Matching a target shear modulus within a set of crystals of space group C2/c that contain oxygen

Among 8 crystals of space group C2/c that contain oxygen, one with a shear modulus within 1.00 GPa of 63.60 GPa is sought. Calculations are performed with PET-OMat-S in UPET for a single candidate at a time. Values of the volume per atom from earlier calculations are listed below for all candidates.

```
candidate  volume per atom (Å³)
Sr2MnO3                    16.5
CdNiSi2O6                  11.5
AlCuW2O8                   10.9
SrNiSi2O6                  11.8
BiO2                       14.9
SrCoGe2O6                  13.1
ZnNiSi2O6                  11.3
Ba2MnO3                    19.0
```

Earlier results for crystals of space group C2/c that contain oxygen show that those with a larger volume per atom mostly have a lower shear modulus. This guides the choice of candidates.

The first calculation, for SrCoGe2O6, gives 44.93 GPa. Since the result is too low, the search moves to a smaller volume per atom. The candidate AlCuW2O8, whose volume per atom is 10.9 Å³, gives 75.13 GPa. The last two results, joined by a straight line, point to a volume per atom of about 11.7 Å³. Calculation for the nearest remaining candidate, SrNiSi2O6 with 11.8 Å³, returns 63.72 GPa. This crystal therefore meets the target of 63.60 GPa, and the search concludes after three runs.